At which biaxial strain in the (001) plane does the mean nearest-neighbour distance of ZrO2 (P4_2/nmc) reach 2.117 Å, within 0.002 Å? We answer this with SevenNet-l3i5 calculations in SevenNet. Only the settings 0, +1.2, +2.4 and +3.6 % are available for runs.

A first run at 0 % yields 2.095 Å. The current result is too low, and stretching a crystal usually moves its atoms apart. The search therefore moves to +1.2 % and obtains 2.106 Å. From a linear estimate the target lies at about +2.4 %. Running at the nearest setting, +2.4 %, yields 2.117 Å. This matches the target of 2.117 Å within tolerance. The search stops after three runs.